### Finding the strain along [001] under uniaxial stress that gives LaAuBiSb (Pmm2) a set mean nearest-neighbour distance

We want the strain along [001] under uniaxial stress at which the mean nearest-neighbour distance of LaAuBiSb (Pmm2) reaches 3.0704 Å, within 0.0006 Å. PBEsol calculations in VASP 6.6.1 answer this. Only a fixed set of settings is available: -3, -2, -1 and 0 %.

We start at 0 %. The result is 3.0591 Å.

With the first run placed at the extreme end of the range and its result too low, the search could only move in one direction. −2 % was therefore tried next, giving 3.0676 Å.

The linear estimate from the last two runs is about −2.7 %. The nearest setting we can use is −3 %. The result is 3.0702 Å.

We are within the tolerance now, and the search stops after three runs.

The table below gives the runs in the sequence they were made.

| strain (%) | mean nearest-neighbour distance (Å) |
|---|---|
| 0 | 3.0591 |
| −2 | 3.0676 |
| −3 | 3.0702 |